## Target volume per atom of ZrTi3Si4 (Pm) and the corresponding biaxial strain in the (001) plane

Calculations with PBE in VASP were used to find the biaxial strain in the (001) plane at which ZrTi3Si4 (Pm) attains a volume per atom of 15.679 Å³, within 0.030 Å³. Calculations can be performed only at the following settings: -3, -2, -1 and 0 %.

The calculation at −3 %, the first of the series, gave 15.175 Å³. Because stretching a crystal usually gives it more volume, a value that is too low indicates on which side the next setting should lie. Accordingly, −1 % was tried, with a result of 15.504 Å³.

According to a straight line through the two latest results, the target lies at about +0.1 %. At 0 %, the nearest possible setting, 15.679 Å³ was obtained. The value agrees with the target of 15.679 Å³ within the tolerance, and the search was therefore stopped after three runs.